I searched 12 films that contain indium for an ionisation energy of 7.028 eV within 0.080 eV. The ionisation energy of each candidate was computed individually with LDA in GPAW 26.7.0.

The table below lists the band gap of each candidate, taken from earlier calculations.

| candidate | crystal structure | film | band gap (eV) |
|---|---|---|---|
| InHO2(100) | Pmn2_1 | 6.5 Å | 1.871 |
| In3As2P(010) | Imm2 | 12.7 Å | 0.708 |
| AlGa2In2As5(010) | Cm | 8.2 Å | 0.971 |
| In5Sb3As2(110) | – | 11 Å, As at the surface | 0.432 |
| Al2In2As3P(010) | Cm | 10.2 Å | 0.807 |
| In2O3(0001) | R-3c | 7.2 Å | 1.653 |
| AlInCu2O4(010) | C2/m | 4.5 Å | 0.491 |
| AgInTe2(110) | I-42d | 9.0 Å | 1.006 |
| Al2InAs3(100) | I-4m2 | 4.1 Å | 1.558 |
| GaInSb2(11-20) | P3m1 | 4.4 Å | 1.212 |
| ScInN2(010) | Pmmn | 6.8 Å | 1.404 |
| GaIn2AsP2(010) | Imm2 | 18.3 Å | 0.806 |

Earlier results show a tendency among films that contain indium: a larger band gap mostly goes with a higher ionisation energy. This served as a guide for the choice.

I began with ScInN2(010), which gave 4.429 eV.

To bring the value up, I chose In2O3(0001), whose band gap is larger at 1.653 eV. Its result was 6.890 eV.

The value was too low. InHO2(100) has a larger band gap (1.871 eV) and gave 7.031 eV.

That places the crystal within the tolerance, and the search among the candidates ended there.